Among 8 crystals that contain titanium, a crystal with a formation energy of -0.6184 eV/atom, within 0.0900 eV/atom, is sought. Candidates are calculated one after the other with LDA in VASP.

Values of mean nearest-neighbour distance from earlier calculations are given below for each candidate.

```
candidate     structure  mean nearest-neighbour distance (Å)
HfTi2Pb3O9           Cm                               2.0141
TiMoN               R3m                               2.0561
HfTi3Si8           C222                               2.5219
HfTiPb2O6        P4/mmm                               2.1206
HfTi3AlN3         P-3m1                               2.1798
Hf2TiSi6           C222                               2.5928
Hf4TiWSi2O16      P-4m2                               1.7896
NaTiSeS            Pmm2                               2.4250
```

Earlier results for crystals that contain titanium show that those with a larger mean nearest-neighbour distance mostly have a higher formation energy. This trend is used to guide the choice of candidates.

A first calculation was made for HfTi2Pb3O9, giving -2.7600 eV/atom.

To bring the result up, a candidate with a larger mean nearest-neighbour distance is needed. The next calculation is for Hf2TiSi6, with a mean nearest-neighbour distance of 2.5928 Å, and gives -0.5903 eV/atom.

This is the crystal that was looked for, and no further candidates are examined. In total, two runs were required.